## Adjusting the strain along [001] under uniaxial stress to set the transverse strain of GaInO3 (Cm)

We sought the strain along [001] under uniaxial stress at which the transverse strain of GaInO3 (Cm) reaches 0.852 %, within 0.080 %, using r2SCAN calculations in the unnamed code. Runs can be carried out only at -1.6, -0.8, +0.8 and +1.6 %, with no intermediate settings.

At -0.8 %, the initial run returns 0.405 %. So far the value is too low. It is known that a crystal that is stretched in one direction usually shrinks across it, and the search therefore continues with -1.6 %, for which we obtain 0.858 %. This value is within the tolerance, so the search ends after two runs.